**Dependence of the volume per atom of HfTi3Si2Ge2 (Pm) on the pressure**

The aim is to find the pressure at which the volume per atom of HfTi3Si2Ge2 (Pm) reaches 15.682 Å³, within 0.030 Å³. Calculations with MACE-MPA-0 in MACE are used to answer this. Calculations are available only at the settings 0, 1.5, 3, 4.5 and 6 GPa.

At 4.5 GPa, the first calculation yields 15.528 Å³. It is established that pressure lowers the volume per atom. Since the value so far is too low, the search moved to 3 GPa, where the calculation gave 15.663 Å³. This is close enough to the target of 15.682 Å³, and the search stops.